I searched for the biaxial strain in the (110) plane at which the calculated strain normal to the plane of Mg2Si (antifluorite) equals 0.276 % within 0.040 %. All runs used r2SCAN in VASP 6.6.1. Only a fixed set of settings could be run, namely -1, -0.5, +0.5 and +1 %.

My first calculation was made at -1 % and gave 0.395 %.

It is known that a crystal that is stretched in a plane usually gets thinner across it. Because the current value was too high, this pointed to -0.5 % as the next setting, and the run there gave 0.194 %.

The search ended without a match. The target of 0.276 % falls between the results for the neighbouring settings -1 % and -0.5 %, but both lie outside the tolerance. I report -0.5 % as the closest, at 0.194 %, and linear interpolation places the target near -0.70 %.